**Reaching a set transverse strain in AuBr (P4_2/ncm) by varying the strain along [100] under uniaxial stress**

The question is which strain along [100] under uniaxial stress gives AuBr (P4_2/ncm) a transverse strain of 0.779 %, to within 0.080 %. I answered it with PET-OMat-S+D3(BJ) calculations in UPET. Runs are only available at -2, -1, +1 and +2 %.

At -1 % the result is 0.398 %. The value is too low, and since a crystal that is stretched in one direction usually shrinks across it, the next run uses -2 %. It gives 0.792 %. This is within the tolerance, and the search is done. Interpolated, the exact value 0.779 % falls at about -1.97 %.